At which biaxial strain in the (110) plane does the volume per atom of GaInAsP (P-4m2) come to 24.547 Å³, within 0.040 Å³? Calculations with GFN1-xTB in tblite answer this. Keep in mind that calculations are possible at -3.6, -2.4, -1.2 and 0 % only.

The search begins at -1.2 %, which gives 24.296 Å³.

So far the result is too low, and it is known that stretching a crystal usually gives it more volume. The search therefore continues with 0 % and obtains 24.545 Å³.

That is close enough to 24.547 Å³ to lie within the tolerance, so the search stops after two runs.